Among 11 crystals of space group P4/mmm, we seek one whose elastic constant C44 is 30.0 GPa, to within 4.0 GPa. Each candidate is calculated in turn with PET-MAD-S 1.6, using UPET. The mean nearest-neighbour distance of each candidate is known from earlier calculations and is listed in the following table.

| candidate | mean nearest-neighbour distance (Å) |
|---|---|
| CdHgS2 | 2.7392 |
| InAu2Pd | 2.8483 |
| Cs2CuBiI6 | 3.1407 |
| NbMoC2 | 2.2124 |
| Cs2AgAsBr6 | 2.8866 |
| LaSc2S4Cl | 2.5583 |
| HfTa3C4 | 2.2326 |
| Hf3TiC4 | 2.2430 |
| Cd2SbI | 3.0646 |
| ScBN2 | 2.1042 |
| Al2SbAs | 2.7596 |

The choice is guided by a tendency seen in earlier results for crystals of space group P4/mmm: a larger mean nearest-neighbour distance mostly goes with a lower elastic constant C44. The first candidate is HfTa3C4. Its elastic constant C44 comes out as 97.2 GPa. The value lies above the target, which points to a crystal with a larger mean nearest-neighbour distance. For CdHgS2, with 2.7392 Å, the result is 30.2 GPa. The result matches the target of 30.0 GPa within the tolerance, so this is the crystal we were looking for.